# Search among crystals of two elements for a given density

To find which of 14 crystals of two elements has a density of 6.0 g/cm³ within 0.3 g/cm³, I calculated the candidates one by one using Quantum ESPRESSO at the LDA level.

The search draws on the known mean atomic mass of each candidate, given in this table.

```
candidate   structure  mean atomic mass (u)
Ni3Si      Cu3Au type                    51
LaI3              R-3                   130
HgSe         wurtzite                   140
ZrAl3      Cu3Au type                    43
IrTe2       CdI2 type                   149
Ta2C        CdI2 type                   125
PdTe2       CdI2 type                   121
GePb             R-3m                   140
MgSe              R3m                    52
AlN          wurtzite                    20
NiAs2            Pnnm                    70
NbNi3          I4/mmm                    67
SrLa3      Cu3Au type                   126
ScSb        rock salt                    83
```

The choice was guided by earlier results for crystals of two elements, in which a higher mean atomic mass mostly came with a higher density.

I began with IrTe2, which gave 10.5 g/cm³. With the result too high, a lower mean atomic mass was called for, and ScSb (83 u) came next, giving 5.9 g/cm³. The calculation for ScSb gave 5.9 g/cm³, which meets the target of 6.0 g/cm³.